The task is to find, among 12 crystals that contain vanadium, one with a Debye temperature of 660 K within 10 K. Each candidate is calculated in turn with SevenNet-l3i5 in SevenNet.

Earlier calculations give the following values of volume per atom for the candidates.

```
candidate      structure  volume per atom (Å³)
VAlGe               Fdd2                  14.6
Nb3VCN3             P3m1                  10.7
NbVW2               P2/m                  15.9
Ta3Nb4VN8             Cm                  10.8
TiV3Co2Pd2Si4         Pm                  13.3
TiTaV2C4            P2/m                   9.9
VAl6GaO12             R3                   9.2
Y2V2AlSb            Amm2                  22.0
VAlSi2S2            P4mm                  14.6
Ti3VMn4B4           Amm2                  10.0
VGaSi2O8           I-4m2                   9.8
Nb3V3As2             R32                  15.4
```

Among crystals that contain vanadium, a larger volume per atom has mostly gone with a lower Debye temperature in earlier results, so the search uses this as a guide.

For Nb3V3As2, the first candidate, the calculation gives 432 K. To bring the value up, Nb3VCN3 is taken next, since its volume per atom is smaller (10.7 Å³). The result is 662 K. The search therefore ends here, after two runs, with the crystal that reaches 660 K.